At what pressure does the lattice parameter c of Sn4Se3S5 (Cm) reach 6.38 Å, within 0.01 Å? Calculations with MACE-MPA-0+D3(BJ) in MACE are used to answer this. Only the settings 0, 1, 2 and 4 GPa may be used for the runs.

Starting at 4 GPa, one obtains 6.34 Å. The value so far is too low. Since pressure usually shortens the lattice parameters, the next setting is 2 GPa, which gives 6.38 Å. This falls within the tolerance of the target, so the search ends.